The task is to find the pressure that gives W5Mo2N7 (P-6m2) a lattice parameter c of 20.0825 Å. The result may differ from the target by 0.0040 Å. Each run uses MACE-MPA-0 in MACE. The available settings are limited to 0, 2, 4 and 6 GPa.

We begin with a run at 0 GPa. This gives 20.1098 Å. The last value was too high. It is known that pressure usually shortens the lattice parameters. We therefore try 4 GPa. With this setting the result is 20.0592 Å. A straight line through the two latest runs suggests about 2.2 GPa. The run is made at 2 GPa, the closest available setting. It gives 20.0822 Å. The result falls inside the tolerance. The search is complete.